### Searching among films that contain gallium for a target work function

To find a crystal with a work function of 4.622 eV, within 0.070 eV, among 12 films that contain gallium, the candidates are calculated successively with PBEsol in GPAW 26.7.0.

For each candidate, the mean nearest-neighbour distance has been determined in earlier calculations. These values are collected below.

| candidate | crystal structure | film | mean nearest-neighbour distance (Å) |
|---|---|---|---|
| Ca2GaSn(010) | Amm2 | 4.5 Å | 2.8340 |
| LiGaAg2(110) | Heusler | 6.6 Å | 2.6599 |
| ZnAl2Ga2Pt(010) | R3m | 8.4 Å | 2.5092 |
| TiGaNiRu(110) | P4mm | 8.7 Å | 2.4962 |
| LiGaGe(11-20) | P6_3mc | 8.4 Å | 2.5621 |
| AlGa(100) | Cmmm | 6.1 Å | 2.8261 |
| Ga2Te3(11-20) | R-3m | 6.1 Å | 2.7107 |
| GaCu2Bi(11-20) | P-6m2 | 6.1 Å | 2.5216 |
| Ta4GaSe8(001) | F-43m | 5.2 Å | 2.5186 |
| LiGa2Ir(110) | Heusler | 6.4 Å | 2.5704 |
| Sr5Ga2Si8(001) | – | 8 Å, Ga at the surface | 2.6626 |
| Ga6Cu5Pt4(110) | – | 10 Å, Pt at the surface | 2.4504 |

For films that contain gallium, earlier results suggest that a larger mean nearest-neighbour distance usually accompanies a smaller work function, and the candidates are chosen with this in mind. LiGaGe(11-20) is calculated first and gives 3.776 eV. This result is too low, so a crystal with a smaller mean nearest-neighbour distance is taken next: Ga6Cu5Pt4(110), with a mean nearest-neighbour distance of 2.4504 Å. It gives 5.086 eV. The last two results, joined by a straight line, point to a mean nearest-neighbour distance of about 2.4900 Å. This is best matched among the remaining candidates by TiGaNiRu(110) (2.4962 Å), for which the value is 4.599 eV. This crystal is therefore the one sought, and the search ends.